Which of the 12 crystals that contain magnesium has a shear modulus of 13.1 GPa, within 2.0 GPa, is found by calculating candidates in turn with MACE-MPA-0 in MACE.

Earlier calculations give the mean nearest-neighbour distance for each candidate, as listed below.

```json
[
  {"candidate": "Mg4BeSe5", "structure": "I-4", "mean nearest-neighbour distance (Å)": 2.4370},
  {"candidate": "MgCdGeSnO6", "structure": "R3", "mean nearest-neighbour distance (Å)": 1.9918},
  {"candidate": "MgZnCd2O4", "structure": "P-4m2", "mean nearest-neighbour distance (Å)": 2.0642},
  {"candidate": "Sr2MgReO6", "structure": "Fm-3m", "mean nearest-neighbour distance (Å)": 2.1257},
  {"candidate": "MgCr2Se4", "structure": "spinel", "mean nearest-neighbour distance (Å)": 2.5627},
  {"candidate": "RbMg2AsSe", "structure": "I-4m2", "mean nearest-neighbour distance (Å)": 2.6860},
  {"candidate": "MgZnSn2Sb4", "structure": "I-4", "mean nearest-neighbour distance (Å)": 2.7369},
  {"candidate": "LiMgAuSn", "structure": "F-43m", "mean nearest-neighbour distance (Å)": 2.8960},
  {"candidate": "MgZnCd2TeSe3", "structure": "P1", "mean nearest-neighbour distance (Å)": 2.5873},
  {"candidate": "Mg2Si", "structure": "antifluorite", "mean nearest-neighbour distance (Å)": 2.7466},
  {"candidate": "CaMg4Mn", "structure": "P-6m2", "mean nearest-neighbour distance (Å)": 2.9964},
  {"candidate": "YMg", "structure": "CsCl type", "mean nearest-neighbour distance (Å)": 3.2969}
]
```

The choice is guided by earlier results for crystals that contain magnesium: in these, a larger mean nearest-neighbour distance mostly comes with a lower shear modulus. For Sr2MgReO6, the first candidate, the calculated shear modulus is 67.8 GPa. Too high. Next is a crystal with a larger mean nearest-neighbour distance, namely CaMg4Mn (2.9964 Å), which gives 9.7 GPa. Fitting a straight line to the last two results gives a mean nearest-neighbour distance of roughly 2.9454 Å. Of those left, LiMgAuSn (2.8960 Å) is nearest, and its value is 12.9 GPa. The tolerance is met, and the search ends with this crystal.